The question addressed is which of 14 crystals that contain hydrogen has a minimum direct gap of 5.944 eV, within 0.200 eV. The minimum direct gap is calculated one candidate at a time with PBE in GPAW 26.7.0. Prior to these calculations, all structures were relaxed with PBEsol. Known values of the mean atomic mass are available for every candidate, as listed here.

| candidate | structure | mean atomic mass (u) |
|---|---|---|
| Ca2MgP2H4O10 | P-1 | 17.4 |
| Na2TeH2O | Pm | 31.9 |
| LiH | rock salt | 4.0 |
| NbBiH2O6 | R-3 | 40.0 |
| RbHSO4 | P2_1/c | 26.1 |
| YHO2 | Pnma | 30.5 |
| TaHO3 | R-3 | 46.0 |
| Rb4NiPtH4 | P4/mmm | 60.0 |
| LiAgH2 | R-3m | 29.2 |
| RbLiH2O2 | Pm | 21.1 |
| Ca2MgBi2H4O10 | P-1 | 36.1 |
| NaH | rock salt | 12.0 |
| RbNaH2O2 | Pm | 23.7 |
| LiV2HO6 | R3 | 20.6 |

The selection is guided by a trend seen in earlier results for crystals that contain hydrogen: where the mean atomic mass is higher, the minimum direct gap is mostly smaller.

1. A first calculation was made for Rb4NiPtH4, giving 0.247 eV.
2. The value is too low. The search moves to a lower mean atomic mass. For Ca2MgP2H4O10, with 17.4 u, the result is 5.854 eV.

The result matches the target, 5.944 eV, and this crystal is accepted. The search is completed after two runs.